**Hf2TiSiO8 (Cmm2): biaxial strain in the (001) plane needed for a chosen maximum zone-centre phonon frequency without LO shift**

Target: a maximum zone-centre phonon frequency without LO shift of 904.0 cm⁻¹ for Hf2TiSiO8 (Cmm2), within 3.0 cm⁻¹, to be reached by adjusting the biaxial strain in the (001) plane. Runs use PBEsol in Quantum ESPRESSO. The settings open to us are limited to -3, -2, -1 and 0 %.

At 0 % the result is 834.7 cm⁻¹. -2 % comes next, because the first run, made at an extreme setting, gave too low a value and left settings on one side only. Result: 878.8 cm⁻¹. A straight line through the last two runs reaches the target at about -3.1 %. The nearest available setting is -3 %, which gives 902.7 cm⁻¹. Close enough to 904.0 cm⁻¹, and the search stops here.